**NbCo2 (cubic Laves): setting strain normal to the plane by biaxial strain in the (001) plane**

Goal: find the biaxial strain in the (001) plane at which the strain normal to the plane of NbCo2 (cubic Laves) reaches 2.93 %, within 0.30 %. Calculations with PET-OMat-S in UPET 0.3.1. We can compute at -3, -1.5, +1.5 and +3 %, and at no setting in between.

The starting run, at +1.5 %, yields −1.20 %. Current result: too low. Because a crystal that is stretched in a plane usually gets thinner across it, −3 % is the setting to try next. The run gives 2.95 %. The target is met within tolerance after two runs. No further runs. For exactly 2.93 %, interpolation gives about −2.98 %.